# Which pressure gives RuSnAs2 (R3m) the wanted density

The task was to set the pressure so that RuSnAs2 (R3m) had a density of 6.56 g/cm³, within 0.01 g/cm³. Calculations with PBEsol in VASP 6.6.1 answered it. We could run the calculations at 0, 0.5, 1 and 2 GPa and at no other settings.

We started at 0 GPa. The result was 6.47 g/cm³.

We had a value that was too low. The physics was clear: pressure raises the density. So 1 GPa came next. Its result was 6.56 g/cm³. This lay within the tolerance of the target, so we stopped.